### Matching a required defect formation energy among germanium vacancies in crystals that contain tin

Which of 14 germanium vacancies in crystals that contain tin reaches a defect formation energy of 2.44 eV, within 0.20 eV? Candidates are calculated one after another with MACE-MPA-0 in MACE. Earlier calculations provide the following outward shifts of the neighbours for the candidates.

| candidate | crystal structure | defect | mean outward shift of neighbours (Å) |
|---|---|---|---|
| Si3Ge4Sn | R3m | Ge vacancy (site 1 of 4), cell of 31 atoms | −0.606 |
| HfSi2Ge2SnN8 | P1 | Ge vacancy (site 1 of 2), cell of 27 atoms | 0.366 |
| Si4Ge3Sn | Pmm2 | Ge vacancy (site 1 of 2), cell of 31 atoms | −0.637 |
| Si4GeSn3 | P2 | Ge vacancy, cell of 31 atoms | −0.367 |
| Si3Ge2SnC2 | R3m | Ge vacancy (3-fold site), cell of 31 atoms | −0.409 |
| Ge6SnC | P3m1 | Ge vacancy (site 6 of 6), cell of 31 atoms | −0.075 |
| Ge2Sn3 | R3m | Ge vacancy (site 2 of 4), cell of 29 atoms | −0.439 |
| Si3Ge3Sn2 | Pm | Ge vacancy (next to 2 Ge and 2 Si), cell of 31 atoms | −0.641 |
| Ge9Sn | R3m | Ge vacancy (site 5 of 9), cell of 29 atoms | −0.317 |
| Ge7Sn | Pmn2_1 | Ge vacancy (site 6 of 7), cell of 31 atoms | −0.242 |
| Si8Ge3Sn | P3m1 | Ge vacancy (site 3 of 3), cell of 35 atoms | −0.204 |
| GeSnC2 | – | Ge vacancy, sheet, cell of 31 atoms | −0.013 |
| Ge5Sn3 | Amm2 | Ge vacancy (site 3 of 4), cell of 31 atoms | −0.372 |
| Si2Ge3Sn | P3m1 | Ge vacancy (next to 1 Si and 3 Sn), cell of 23 atoms | −0.365 |

In earlier results for germanium vacancies in crystals that contain tin, the outward shift of the neighbours and the defect formation energy mostly rise together. A candidate with a larger outward shift of the neighbours is therefore expected to have a higher defect formation energy.

The first candidate is the Ge vacancy in Si4GeSn3, with a defect formation energy of 1.05 eV.

To raise the value, the Ge vacancy in Ge6SnC (outward shift of the neighbours −0.075 Å, so larger) is tried: 1.42 eV.

The value is too low. The Ge vacancy in GeSnC2, whose outward shift of the neighbours is larger at −0.013 Å, gives 5.60 eV.

The search rule, applied to the data collected, narrows the required outward shift of the neighbours to between −0.075 Å and −0.013 Å. None of the candidates still untested lies inside these limits. The Ge vacancy in Ge6SnC came closest, with 1.42 eV. The search is therefore stopped without a crystal that meets the target of 2.44 eV.